Target: band gap of 3.7 eV, tolerance 0.2 eV. Candidates: 10 crystals of space group Cmcm. Method: rSCAN. Program: VASP. Calculations are made one candidate at a time. Atomic positions and cell parameters were taken from a preceding PBE relaxation.

Known values of mean atomic mass for all candidates:

\begin{tabular}{lr}
\hline
candidate & mean atomic mass (u) \\
\hline
CsInCl2 & 79.66 \\
CaGa & 54.90 \\
CaSn & 79.39 \\
Li4GeS2O2 & 21.83 \\
VCrO4 & 27.82 \\
Li4GeO4 & 18.27 \\
CsYCdSe3 & 95.19 \\
LiMgVO4 & 20.88 \\
YAlGe & 62.84 \\
NaMgVO4 & 23.18 \\
\hline
\end{tabular}

The choice is guided by earlier results for crystals of space group Cmcm: in these, the band gap is mostly smaller where the mean atomic mass is higher.

Run 1, CsYCdSe3: 2.6 eV. Since the value falls short of the target, the search moves to a lower mean atomic mass. CaSn, at 79.39 u, gives 0.0 eV. Contrary to the guiding assumption, CaSn gives a value further from the target. Mean atomic mass alone does not account for the result. Further candidates are calculated. To raise the result, Li4GeO4 is chosen, whose mean atomic mass is lower (18.27 u). Its value is 4.7 eV. A straight line through the last two results puts the target at a mean atomic mass of about 31.27 u. Of the remaining candidates, VCrO4 (27.82 u) comes nearest. It gives 1.4 eV. Assuming a linear relation between the last two points gives 21.16 u. The remaining candidate closest to this in mean atomic mass is LiMgVO4 (20.88 u). Its value is 3.6 eV. This crystal meets the criterion, which concludes the search.